Take LiSiBO4 (I-4). We change its pressure until the volume per atom is 9.56 Å³, within 0.09 Å³. The calculations are PET-OMat-S, done in UPET. The catch is that runs exist for 0, 5, 10 and 15 GPa and for nothing in between.

First try: 0 GPa. That gives 9.73 Å³.

Right now we are too high. From physics, pressure lowers the volume per atom. So the next run should use 5 GPa. That run gives 9.27 Å³. Look at 0 GPa and 5 GPa, which sit next to each other. The target 9.56 Å³ falls between their results. But neither one is close enough. Of the two, 0 GPa comes closest, at 9.73 Å³. Drawing a line between them, we would hit the target near 1.8 GPa.